Runs with PBE in the unnamed code are used to pin down the share of Zn replaced by Cd at which the mean nearest-neighbour distance of ZnTe (zinc blende) equals 2.7029 Å, to within 0.0100 Å. Runs can only be done at 0, 25, 50, 75 and 100 %. Nothing in between is available.

A first calculation at 75 % comes out at 2.7603 Å.

As the value is too high and a single run gives no direction, the next run is at 25 %. It comes out at 2.7079 Å. That is within the tolerance of the target, so the search stops here after two runs.